We determine the biaxial strain in the (100) plane at which the volume per atom of Ta2O5 (Pmmn) reaches 13.98 Å³ within 0.03 Å³, using PET-OMAD-S calculations in UPET. Within this study, simulations are restricted to -1.6, -0.8, +0.8 and +1.6 %.

Starting from +0.8 %, the result is 13.91 Å³. At this stage the result is too low. It is known that stretching a crystal usually gives it more volume. The search therefore moves to +1.6 %, which yields 14.04 Å³. For the target of 13.98 Å³, the two neighbouring settings +0.8 % and +1.6 % give results on either side, both outside the tolerance. Closest among them is +1.6 %, with 14.04 Å³. Drawing a straight line between the two results gives about +1.23 %.